Using SevenNet-l3i5+D3(BJ) in SevenNet 0.13.0, we search for the strain along [010] under uniaxial stress that gives Al2GaB3N6 (Cm) a volume per atom of 8.86 Å³, within 0.01 Å³. At settings other than -0.75, 0, +0.75 and +1.5 %, no runs could be done.

A first run at 0 % results in 8.79 Å³. Up to this point the value was too low. It is known that stretching a crystal usually gives it more volume, so the search moved to +1.5 % and obtained 8.89 Å³. From a straight line through the last two runs, the target should be reached near +1.05 %. The run at +0.75 %, the nearest available setting, gives 8.84 Å³. The target of 8.86 Å³ lies between the results for +0.75 % and +1.5 %, which are neighbours among the available settings. Neither result is within the tolerance, so the search found no matching setting. The nearest is +0.75 % at 8.84 Å³, and linear interpolation puts the target at about +1.05 %.